## Picking from crystals that contain sodium the crystal closest to a target maximum zone-centre phonon frequency without LO shift

Target: a maximum zone-centre phonon frequency without LO shift of 293.41 cm⁻¹, give or take 10.00 cm⁻¹. Candidates: 11 crystals that contain sodium. Method: r2SCAN in the unnamed plane-wave code, one crystal per run.

Here is the volume per atom of each candidate, known from earlier calculations:

| candidate | volume per atom (Å³) |
|---|---|
| Na3Y2ScO6 (C2/m) | 13.073 |
| NaLuSe2 (R-3m) | 24.529 |
| Na6BiSb (P-6m2) | 29.923 |
| NaAu2 (cubic Laves) | 20.164 |
| BaNa2SiSe4 (I-42m) | 28.136 |
| Na3As (P6_3/mmc) | 24.682 |
| Na3CuBr4 (P-43m) | 31.242 |
| Na2O (Pn-3m) | 20.690 |
| Na2Al2SeS3 (C2) | 23.367 |
| Na3PO4 (I-42m) | 13.493 |
| KNaGa2Te4 (I422) | 30.949 |

Earlier results on crystals that contain sodium link the two properties. Where the volume per atom is larger, the maximum zone-centre phonon frequency without LO shift is mostly lower, and this guides which candidate to try.

The first run, for BaNa2SiSe4, gives 406.97 cm⁻¹. Above target. Next is Na3CuBr4, with a larger volume per atom of 31.242 Å³. Result: 184.82 cm⁻¹. On a straight line through the last two points, the target needs a volume per atom of roughly 29.724 Å³. Nearest among those left: Na6BiSb, at 29.923 Å³. It gives 198.67 cm⁻¹. After three runs, the search ends without a match. The rule behind the search, together with the results, puts the volume per atom of the wanted crystal between 28.136 Å³ and 29.923 Å³, and no candidate we have not yet tried lies in that interval. The nearest result was for Na6BiSb, with 198.67 cm⁻¹.